Which of 13 crystals that contain silver has a density of 3.82 g/cm³, within 0.30 g/cm³? I worked through them one at a time with PBE calculations in GPAW. Here are the candidates with their known mean atomic mass:

| candidate | structure | mean atomic mass (u) |
|---|---|---|
| InAgAu3 | P3m1 | 162.72 |
| Li2AlAg | F-43m | 37.18 |
| Ag3Ru | Cu3Au type | 106.17 |
| Ag3SI | R32 | 96.51 |
| YAg2P2 | I4/mmm | 73.32 |
| Cu2AgAuSn4 | P3m1 | 113.35 |
| GaAgSeS | I2_12_12_1 | 72.16 |
| AgSn | Pmmn | 113.29 |
| AgBiS | Pnma | 116.30 |
| Ta2Co3Ag | R-3m | 107.76 |
| Al2Ag2TeSe3 | C2 | 79.28 |
| Hf4InAg | C2/m | 156.11 |
| AgAs2 | Pa-3 | 85.90 |

I chose the next candidate using a trend from earlier results: for crystals that contain silver, a higher mean atomic mass mostly means a higher density.

1. The first candidate is Cu2AgAuSn4, and its density comes out as 8.75 g/cm³.
2. Since the value is too high, the next choice is GaAgSeS, whose mean atomic mass is lower at 72.16 u. The result is 4.99 g/cm³.
3. With the value too high, the next candidate is Li2AlAg, with a lower mean atomic mass (37.18 u). It yields 3.92 g/cm³.

That matches 3.82 g/cm³, so this is the crystal I was after, found in three runs.